## Search among crystals of space group R32 for a target band gap

Calculations with PBE in CP2K 2026.2 were made, one candidate at a time, to find which of 12 crystals of space group R32 had a band gap of 2.2 eV within 0.2 eV.

For all candidates the mean atomic mass was known in advance:

\begin{tabular}{lr}
\hline
candidate & mean atomic mass (u) \\
\hline
Cr3Ga2Mo3 & 72.91 \\
SrAl2PbO6 & 44.48 \\
AlGaO3 & 28.94 \\
VCrO3 & 30.19 \\
YScAl2O6 & 28.38 \\
Ti2SnPbO6 & 51.76 \\
LuScO3 & 53.58 \\
IrRu5 & 116.26 \\
ScInO3 & 41.55 \\
BaSc2TiO6 & 37.11 \\
LaGa3B4O12 & 29.17 \\
Ge5Sn & 80.31 \\
\hline
\end{tabular}

Previous results for crystals of space group R32 indicated that the band gap mostly fell as the mean atomic mass rose, those with a higher mean atomic mass having a smaller band gap. The search followed this.

For SrAl2PbO6, the first candidate, the band gap came out as 0.0 eV.

Since the value fell short of the target, YScAl2O6, with its lower mean atomic mass of 28.38 u, was taken next, giving 4.0 eV.

Drawing a straight line through the last two results gave a mean atomic mass of about 35.62 u. BaSc2TiO6, at 37.11 u, was closest among those left and gave 2.1 eV.

The crystal sought had been found, after three runs.